Setting the density of LiScF4 (R-3m) by pressure

The aim here is to find the pressure at which LiScF4 (R-3m) has a density of 3.467 g/cm³, give or take 0.010 g/cm³. Each run uses PET-MAD-S 1.6 in UPET 0.3.1. For this, the options are 0, 1.5, 3 and 6 GPa, with nothing outside that list.

We start at 1.5 GPa, which gives 3.293 g/cm³. 6 GPa comes next, because the value is too low and pressure raises the density. This run gives 3.473 g/cm³. That falls within tolerance, which finishes the search in two runs. For exactly 3.467 g/cm³, interpolating between the runs gives a setting of about 5.85 GPa.